### Crystals of space group R-3: matching a target minimum direct gap

Among 8 crystals of space group R-3, one with a minimum direct gap of 4.26 eV is sought. The tolerance is 0.07 eV. Candidates are calculated one after the other with LDA in FLEUR. The structures used here come from an earlier relaxation with PBE. Known values of the mean atomic mass for the candidates are these.

```
candidate	mean atomic mass (u)
La2TiPbO6	62.89
TaNbAg2O6	58.56
La2TiSnO6	54.04
Sc3GaO6	30.06
Na2TaNbO6	41.58
CaLa2TiO6	46.18
Li2TaNbO6	38.37
TaNbH2O6	37.19
```

The candidates are crystals of space group R-3. For such crystals of space group R-3, earlier results link a higher mean atomic mass with a smaller minimum direct gap in most cases. The choice relies on this link. A first calculation for TaNbAg2O6 gives 1.55 eV. The result is below the target. So a crystal with a lower mean atomic mass comes next: Sc3GaO6, at 30.06 u. It yields 4.24 eV. This crystal is the one sought. The search ends.